### Which of the crystals that contain boron reaches the target minimum optical phonon frequency

Which of 13 crystals that contain boron reaches a minimum optical phonon frequency of 292 cm⁻¹ within 8 cm⁻¹? We answer this by calculating each candidate in turn with PBEsol in VASP.

Each candidate already has a calculated bulk modulus, shown in the table.

```
candidate           bulk modulus (GPa)
AlB2N3 (Cmc2_1)                 307.54
AlB3P4 (P-43m)                  136.19
NaBO2 (I-42d)                   152.71
B3SbO6 (C2)                      50.85
AlBAsN (Pmm2)                   141.31
InBO3 (R-3c)                    165.95
AlB2SbP2 (P3m1)                 107.07
Ga2InB2As5 (I-4m2)               84.58
B3P2N (Imm2)                    207.49
GaBO3 (R-3c)                    202.34
LaB2C2 (P4/mbm)                 173.08
B3AsO6 (C2)                      53.87
ReB2 (P6_3/mmc)                 361.77
```

Among crystals that contain boron, a higher bulk modulus mostly goes with a higher minimum optical phonon frequency, according to earlier results. The search uses this to pick the next candidate. For AlB2N3, the first candidate, we obtain a minimum optical phonon frequency of 315 cm⁻¹. Too high. The next candidate, B3P2N, has a lower bulk modulus (207.49 GPa) and yields 287 cm⁻¹. This crystal meets 292 cm⁻¹, and the search concludes.